## Picking out a crystal with the right longitudinal speed of sound from crystals that contain boron

The task is to pick, from 8 crystals that contain boron, a crystal whose longitudinal speed of sound is 10.40 km/s, give or take 0.30 km/s. Each candidate is calculated in turn with AM05, using VASP. The following table gives one value per candidate: its mean nearest-neighbour distance, as found in earlier calculations.

```
candidate,mean nearest-neighbour distance (Å)
B4SbAs3 (P-43m),2.106
BaB6 (Pm-3m),1.934
BAs (zinc blende),2.068
B3PN2 (Imm2),1.640
B4Sb3As (P-43m),2.169
BSb (zinc blende),2.266
LaB6 (Pm-3m),1.846
B3PN2 (I-4m2),1.668
```

Earlier calculations on crystals that contain boron show a trend that guides our choice: crystals of this kind with a larger mean nearest-neighbour distance mostly have a lower longitudinal speed of sound.

To begin, we calculate B4SbAs3 and obtain a longitudinal speed of sound of 7.12 km/s.

Too low. So the next pick has a smaller mean nearest-neighbour distance. LaB6, with 1.846 Å, gives 8.64 km/s.

Too low, so next comes B3PN2 (I-4m2) with a smaller mean nearest-neighbour distance of 1.668 Å, giving 13.56 km/s.

Here the search stops without a result. If we follow the rule that guided it and look at the values gathered so far, the mean nearest-neighbour distance we are after should be between 1.668 Å and 1.846 Å. No untried candidate sits inside those bounds. Of all the crystals we computed in three runs, LaB6 came closest, with a value of 8.64 km/s.